Of 9 crystals of space group C2/m, one with a band gap of 1.395 eV, within 0.090 eV, is sought. Each candidate is calculated in turn with PBE in VASP 6.6.1. Structural relaxation was done separately, with PBE+D3(BJ).

Already available for all candidates is the mean atomic mass:

```
candidate  mean atomic mass (u)
Ni2CuI6                   104.7
GaInSe2                    85.6
ZnCdCl4                    53.3
CdHgCl4                    75.8
NbSe2Br2                   82.1
As2Se3                     77.4
HfTeSe                    128.4
BiSbS3                     85.4
Sn3Se2S4                   71.4
```

Earlier results for crystals of space group C2/m show that those with a higher mean atomic mass mostly have a smaller band gap. This guides the choice among the candidates. Run 1, BiSbS3: 0.265 eV. Below the target, so the choice moves to a lower mean atomic mass. Sn3Se2S4 (71.4 u) gives 0.804 eV. A straight line through the last two results puts the target at a mean atomic mass of about 56.0 u. Nearest among those left: ZnCdCl4 (53.3 u), which gives 3.672 eV. Result: no crystal found. From the results so far and the rule that guided the search, the wanted crystal should have a mean atomic mass between 53.3 u and 71.4 u. No untried candidate lies in this interval. Closest result: Sn3Se2S4, with 0.804 eV.